From a set of 11 crystals of four elements, a crystal with a Debye temperature of 270 K, within 10 K, is to be found. For this, PBE calculations in VASP 6.6.1 are carried out on one candidate after another.

Values of the volume per atom from earlier calculations are available for all candidates and are collected below.

```json
[
  {"candidate": "BaSr3Cl4F4", "structure": "I4mm", "volume per atom (Å³)": 21.38},
  {"candidate": "Zn4Te2SeS", "structure": "Pmm2", "volume per atom (Å³)": 25.55},
  {"candidate": "NaLaZr2O6", "structure": "P4/mmm", "volume per atom (Å³)": 14.15},
  {"candidate": "AlIn2As2P", "structure": "Cm", "volume per atom (Å³)": 26.33},
  {"candidate": "Al5GaAsP5", "structure": "Pmm2", "volume per atom (Å³)": 21.28},
  {"candidate": "Mg6SiGeSn", "structure": "Imm2", "volume per atom (Å³)": 23.19},
  {"candidate": "KTaAg2S4", "structure": "I-42m", "volume per atom (Å³)": 26.17},
  {"candidate": "Cs3KAg2Bi2", "structure": "Pm", "volume per atom (Å³)": 43.96},
  {"candidate": "Ca2WSeO8", "structure": "I-4", "volume per atom (Å³)": 13.26},
  {"candidate": "KLaHf2O6", "structure": "P4/mmm", "volume per atom (Å³)": 14.02},
  {"candidate": "BaSc2B2O7", "structure": "R32", "volume per atom (Å³)": 18.08}
]
```

For crystals of four elements, the Debye temperature is mostly lower where the volume per atom is larger, according to earlier results. This relation informs the selection.

The first crystal taken up is Ca2WSeO8, and its Debye temperature is found to be 369 K. The result lies above the target. Moving to a larger volume per atom, the next candidate is BaSc2B2O7 (18.08 Å³), which gives 315 K. The straight line defined by the two most recent results reaches the target at a volume per atom near 22.10 Å³. Accordingly, BaSr3Cl4F4 is calculated next, its volume per atom of 21.38 Å³ being the closest among those left. The result is 272 K. With this result inside the tolerance, the search identifies this crystal as the one sought.